## Using biaxial strain in the (0001) plane to steer HfMoN2 (P-6m2) toward a chosen density

The aim is to find the biaxial strain in the (0001) plane at which HfMoN2 (P-6m2) has a density of 11.671 g/cm³, to within 0.040 g/cm³. The runs use PET-MAD-S 1.6 in UPET 0.3.1. The settings available for the runs are -2, -1, 0, +1 and +2 %, and no others.

The first run, at -1 %, gives 12.039 g/cm³.

Our value is too high, and stretching a crystal usually lowers its density. The search therefore moves to +1 %, where we get 11.654 g/cm³.

That is within the tolerance, and the search ends after two runs.